The target is a formation energy of −1.49 eV/atom, within 0.10 eV/atom. The candidates are 8 crystals that contain zirconium. Each is calculated in turn with PBEsol in the unnamed code. From earlier calculations we have the following volumes per atom.

```
candidate,structure,volume per atom (Å³)
Ba3ZrTi2O9,P-3m1,13.163
Zr2Mo2CN,I-4m2,14.081
ZrTiSn2,Pmn2_1,21.030
ZrHfN2,R3m,14.672
ZrTiSi2,Pmn2_1,15.909
Mg2ZrTi3O10,Cm,11.819
BaZrO3,I4/mcm,14.573
Zr4HfO10,R-3m,10.796
```

The choice rests on earlier results for crystals that contain zirconium. There, a larger volume per atom mostly comes with a higher formation energy.

1. Mg2ZrTi3O10 is calculated first. Its formation energy is −3.11 eV/atom.
2. The value is too low. We choose ZrTiSi2, whose volume per atom is larger, at 15.909 Å³. It returns −0.92 eV/atom.
3. A linear estimate asks for a volume per atom of about 14.844 Å³. Of the remaining crystals, ZrHfN2 is nearest, with 14.672 Å³. This gives −1.53 eV/atom.

This crystal is the one we were looking for. The search ends.